We ask at which biaxial strain in the (0001) plane the Fermi velocity of Al (P6_3/mmc) reaches 12.72 ×10⁵ m/s, within 0.02 ×10⁵ m/s. We answer this with revPBE calculations in Elk 10.4.9. Before computing these properties, we relaxed each structure with PBE. Calculations are available only at 0, +1, +2 and +3 %.

We begin with 0 %, which gives 12.99 ×10⁵ m/s. Starting from the end of the range gives a value that exceeds the target. All remaining settings lie on one side. The next choice is +2 %, giving 12.73 ×10⁵ m/s. With this result inside the tolerance, the search stops.